# Matching a target density within crystals that contain tantalum

Using PBE+D3(BJ) in VASP, we calculate the density of 13 crystals that contain tantalum one by one until one reaches 8.209 g/cm³ within 0.060 g/cm³.

For every candidate, we know the mean atomic mass in advance, as the table shows.

```
candidate,structure,mean atomic mass (u)
TaPt2Se2S4,P-3m1,95.3
Ta4NiS8,P-3m1,79.9
TaPtSe4,C2/m,115.3
HfTaPtSe6,Cm,114.3
TaWTe4,Cm,145.9
TaMoAs2I2,Cm,113.4
TaSeS,P3m1,97.3
TaMoSe2S2,Cm,83.2
TaAsCl,P-3m1,97.1
TaGaF5,Immm,49.4
Ta2ZnS4,P-3m1,79.4
TaS2,P6_3mc,81.7
Ta2Re2SeS7,P3m1,86.5
```

Among crystals that contain tantalum, a higher mean atomic mass mostly goes with a higher density, according to earlier results. The search uses this to pick the next candidate.

For TaGaF5, the first candidate, we obtain a density of 4.072 g/cm³.

Since the value lies below the target, we choose a higher mean atomic mass and calculate TaPtSe4 (115.3 u), which gives 8.832 g/cm³.

A linear estimate from the last two results suggests a mean atomic mass of about 106.7 u. Among those left, TaMoAs2I2 is closest with 113.4 u. Its result is 8.419 g/cm³.

Too high. The next candidate, TaSeS, has a lower mean atomic mass (97.3 u) and yields 8.175 g/cm³.

This crystal meets 8.209 g/cm³, and the search concludes.